Finding the biaxial strain in its plane at which Mo2Se3S (single layer) attains a chosen mean nearest-neighbour distance

At what biaxial strain in its plane does Mo2Se3S (single layer) reach a mean nearest-neighbour distance of 2.460 Å, within 0.001 Å? I addressed this with a series of PBEsol calculations in the unnamed code. Calculations can be carried out only at the following settings: 0, +0.75, +1.5 and +2.25 %.

The first run, at 0 %, gave 2.452 Å.

It is known that stretching a crystal usually moves its atoms apart. As my value so far was too low, I moved to +0.75 %, where the calculation gave 2.456 Å.

The last two runs, joined by a straight line, point to about +1.50 %. At +1.5 %, the closest available setting, I obtained 2.462 Å.

No available setting reached the target. The neighbouring settings +0.75 % and +1.5 % gave results on either side of 2.460 Å, but neither fell within the tolerance. The closer of the two was +1.5 %, with 2.462 Å, and a linear interpolation between them places the target at about +1.25 %.

The table below lists all the runs described above in the order in which I carried them out.

| strain (%) | mean nearest-neighbour distance (Å) |
|---|---|
| 0 | 2.452 |
| 0.75 | 2.456 |
| 1.5 | 2.462 |